Calculations with PBEsol in the unnamed plane-wave code serve to find the biaxial strain in the (11-20) plane at which the in-plane stress of Y (hcp) equals 0.714 GPa within 0.100 GPa. Runs could be performed at -1.5, -0.75, +0.75 and +1.5 % and at no other settings.

The search starts at +1.5 %, which gives 1.307 GPa. Since more stretching needs more tensile stress and the present value is too high, −0.75 % is the natural next setting. It yields −0.672 GPa. A linear estimate from the last two runs puts the target near +0.83 %. The closest setting available is +0.75 %, which gives 0.662 GPa. This is close enough to the target, and three runs suffice.